# Screening crystals that contain palladium by mean nearest-neighbour distance

We searched 10 crystals that contain palladium for one with a mean nearest-neighbour distance of 2.48 Å, within 0.02 Å, computing the mean nearest-neighbour distance of each candidate in turn with PBEsol in VASP. We already had the mean atomic mass of each candidate, listed here.

```
candidate	mean atomic mass (u)
LiMgPdSn (F-43m)	64
Ti2PdRuGe4 (Pm)	74
K4AuPd3Pb4 (C222)	125
PdRh (P4/mmm)	105
AlPd2Si2 (P-3m1)	59
Au3PdSb (P2/m)	164
PdPtSiGe (P4mm)	101
Fe7CoNi5Pd (P4mm)	61
NiPdTe4 (P2/m)	113
Y2ZnPdSn4 (P4/mmm)	103
```

Earlier results for crystals that contain palladium show that those with a higher mean atomic mass mostly have a larger mean nearest-neighbour distance, which guides the choice among these candidates.

The first candidate is Y2ZnPdSn4, whose mean nearest-neighbour distance comes out as 3.10 Å.

Too high, so a lower mean atomic mass was needed next. AlPd2Si2, with a mean atomic mass of 59 u, yields 2.44 Å.

A linear estimate from the last two results points to a mean atomic mass of about 62 u. Among those left, Fe7CoNi5Pd (61 u) is closest, with a result of 2.48 Å.

That is close enough to the target, 2.48 Å, and the search ends with this crystal after three runs.